# Screening films with (010) faces for a target electron affinity

One candidate at a time, the electron affinity of 13 films with (010) faces is calculated with LDA in CP2K 2026.2 until one lies within 0.1 eV of 3.6 eV. Structures used here come from an earlier relaxation with PBE.

Earlier calculations give the band gap of each candidate, as listed below.

| candidate | crystal structure | film | band gap (eV) |
|---|---|---|---|
| ScAl3N4(010) | Cm | 4.8 Å | 1.925 |
| Mg3Zn4Cd2O9(010) | – | 15 Å, Cd at the surface | 0.801 |
| ScHO2(010) | Pnma | 8.1 Å | 3.834 |
| SnSiO4(010) | Cmmm | 6.5 Å | 1.415 |
| Sc3Al2N5(010) | Immm | 4.4 Å | 0.990 |
| ZrO2(010) | P2_1/c | 10.5 Å | 2.152 |
| Ge2Sb2Te5(010) | Cm | 12.2 Å | 0.500 |
| Cs2Rb2Se3S3(010) | Cm | 15.9 Å | 0.847 |
| AlGaIn3As3N2(010) | Cm | 3.9 Å | 1.732 |
| Ga6As5P(010) | Cm | 6.1 Å | 0.335 |
| AlGa5As6(010) | Cm | 18.3 Å | 0.668 |
| La2MgTiO6(010) | P2_1/c | 8.5 Å | 2.952 |
| AlGa2Sb2As(010) | – | 9 Å, As at the surface | 0.725 |

Earlier results for films with (010) faces show that those with a larger band gap mostly have a smaller electron affinity, and this guides the choice.

The first candidate is ZrO2(010), with an electron affinity of 1.9 eV.

Too low. Next comes AlGa2Sb2As(010), whose band gap is smaller, at 0.725 eV, and its result is 4.1 eV.

The last two results, joined by a straight line, point to a band gap near 1.049 eV. Next is Sc3Al2N5(010), whose band gap of 0.990 eV is closest, and it gives 3.2 eV.

According to a straight line through the last two points, a band gap of about 0.872 eV should meet the target. The closest remaining choice, Cs2Rb2Se3S3(010) at 0.847 eV, gives 3.6 eV.

Its value matches the target of 3.6 eV within the tolerance, so the search ends here.